This section searches 10 crystals of space group C2/c for a crystal with a band gap of 1.436 eV, to within 0.200 eV. Each candidate in turn is calculated in VASP with r2SCAN. The structures used here are those obtained from a preceding relaxation with PBE.

Already available for all candidates is the mean atomic mass, listed in the following table.

```
candidate  mean atomic mass (u)
SiO2                      20.03
NaSbO2                    44.19
GeO2                      34.88
Li2PbO3                   44.85
MgZnGe2O6                 33.09
Li2ZrO3                   25.52
CO2                       14.67
AlAuO3                    54.39
HfTaMoC3                  81.90
LiAuO2                    58.98
```

Among crystals of space group C2/c, a higher mean atomic mass has mostly gone together with a smaller band gap in earlier results, and the search makes use of this.

The search starts with NaSbO2. Its band gap is 1.800 eV. Above the target as it is, this result calls for a crystal with a higher mean atomic mass. The choice falls on Li2PbO3, with 44.85 u, which gives 1.374 eV. The crystal sought is therefore this one, found within the tolerance of the target after two runs.